Candidates from a set of 12 crystals of space group Pmc2_1 are calculated in turn, with HSE06 in the unnamed plane-wave code, until one has a band gap within 0.2 eV of 3.8 eV. The crystal structures were relaxed beforehand with r2SCAN. The mean atomic mass of each candidate is already known and is listed below.

```
candidate  mean atomic mass (u)
ZnAlNO                       31
AlCdNO                       42
CoPdGe2                      78
MgCdTe2                      98
GaInN2                       53
Al4FeOs                      59
Al4RuOs                      67
GaAlN2                       31
ZnCdTe2                     108
HgCdTe2                     142
CdPbTe2                     144
MgZnO2                       30
```

For crystals of space group Pmc2_1, earlier results indicate that the band gap is mostly smaller where the mean atomic mass is higher. This serves as a guide.

1. ZnAlNO is calculated first and gives a band gap of 3.4 eV.
2. Since the value is too low, the search moves to a lower mean atomic mass. MgZnO2, with 30 u, gives 3.9 eV.

The target was 3.8 eV. This crystal meets it within the tolerance, so the search stops here.